The aim was to identify the pressure at which Sc2TaNbN4 (P3m1) has a change in volume per atom of -1.78 %, within 0.10 %. To this end, PBE calculations were carried out with VASP 6.6.1. No runs are possible at settings other than 2.5, 5, 7.5 and 10 GPa.

The search was started at 10 GPa, where -3.49 % was found.

The first run was performed at an end of the range of settings and fell short of the target. The remaining candidates therefore lay on one side only, and the calculation was repeated with 5 GPa, giving -1.83 %.

This is within the tolerance, and the search was therefore ended.